Tuning the maximum zone-centre phonon frequency without LO shift of AlCu (Pmmn) by biaxial strain in the (010) plane

We determine the biaxial strain in the (010) plane at which the maximum zone-centre phonon frequency without LO shift of AlCu (Pmmn) reaches 324.0 cm⁻¹, within 0.8 cm⁻¹, using PBE calculations in VASP. Calculations are available only at 0, +1.2, +2.4 and +3.6 %.

At 0 %, the first calculation yields 332.7 cm⁻¹. At the extreme setting the first result was too high, which leaves settings on one side only. The next run, at +2.4 %, gave 316.4 cm⁻¹.

A straight line through the last two runs reaches the target at about +1.3 %. The nearest available setting, +1.2 %, gives 323.7 cm⁻¹. The result meets the target of 324.0 cm⁻¹ within the tolerance, ending the search after three runs.